Which of the films that contain nitrogen comes closest to the wanted ionisation energy

Candidates from a set of 8 films that contain nitrogen are calculated in turn, with r2SCAN+D3(BJ)-ATM in the unnamed code, until one has an ionisation energy within 0.08 eV of 5.73 eV. The table lists the band gap of each candidate, taken from earlier calculations.

```
candidate,crystal structure,film,band gap (eV)
MgGeN2(100),Pna2_1,8.3 Å,1.73
ZnAlNO(100),Pca2_1,11.0 Å,2.18
Hf2CN4(10-11),P-3m1,14.2 Å,3.00
Sc3AlN4(11-20),R-3m,7.7 Å,0.55
InN(10-10),wurtzite,15.3 Å,0.28
SiGeN2O(001),P2_1,19.2 Å,3.28
Sc4InN5(110),I4/mmm,6.8 Å,1.37
ScAlN2(110),P4/mmm,19.3 Å,1.41
```

Earlier results for films that contain nitrogen show that those with a larger band gap mostly have a higher ionisation energy. This guides the choice.

1. The calculation for ScAlN2(110), the first candidate, yields 3.73 eV.
2. The result falls short of the target. The next candidate should have a larger band gap, and SiGeN2O(001), at 3.28 eV, is chosen. It yields 6.70 eV.
3. Joining the last two results by a straight line gives a band gap of about 2.67 eV for the target. Hf2CN4(10-11), whose band gap is 3.00 eV, is the nearest remaining choice and gives 5.73 eV.

The result matches the target of 5.73 eV within the tolerance. This crystal is the one looked for.